Screening crystals of three elements for a target formation energy

The search covers 10 crystals of three elements and stops at one whose formation energy is -2.55 eV/atom, within 0.10 eV/atom. Calculations use WC in SIESTA, one candidate per run.

For each candidate, the volume per atom is already known from earlier calculations:

| candidate | volume per atom (Å³) |
|---|---|
| HgAsSe2 (R-3m) | 22.895 |
| NaAuSe (P4/nmm) | 21.069 |
| Ni2AuSn (F-43m) | 14.681 |
| Al5Sb2P3 (R3m) | 24.068 |
| YScO3 (P3m1) | 12.143 |
| Ge5Sn2Te7 (C2/m) | 28.110 |
| In2AgGe2 (I4_1/amd) | 22.762 |
| Lu2Al3In3 (Pmm2) | 20.559 |
| AuSn2Bi (P-3m1) | 27.518 |
| Al2CoAg (P4/mmm) | 13.833 |

In crystals of three elements, the formation energy is mostly higher when the volume per atom is larger, as earlier results show. The search uses this trend to pick candidates.

First calculated is Al5Sb2P3. Its formation energy comes out as -0.34 eV/atom. To lower the result, the search moves to a smaller volume per atom, choosing Al2CoAg (13.833 Å³). Its result is -0.34 eV/atom. The result is too high, so the next candidate has a smaller volume per atom: YScO3, with 12.143 Å³. It gives -3.68 eV/atom. The search ends without a match. Based on the results so far and the rule that guided the search, the wanted crystal should have a volume per atom between 12.143 Å³ and 13.833 Å³, but none of the untried candidates falls in this range. The closest result came from YScO3, with -3.68 eV/atom.